The volume per atom of SiGeC14 (Imm2) depends on the biaxial strain in the (100) plane, and the task is to find the setting at which it equals 7.26 Å³ within 0.01 Å³. All calculations use GFN1-xTB in tblite. The calculations are possible at the settings -0.75, 0, +0.75 and +1.5 % and at no others.

Starting at 0 %, the calculation returns 7.09 Å³. Stretching a crystal usually gives it more volume, as is known from physics. With the current value too low, this fixes the side on which the next setting lies, and +1.5 % was therefore run. Its result was 7.26 Å³. This is within the tolerance, and the search ends here after two runs.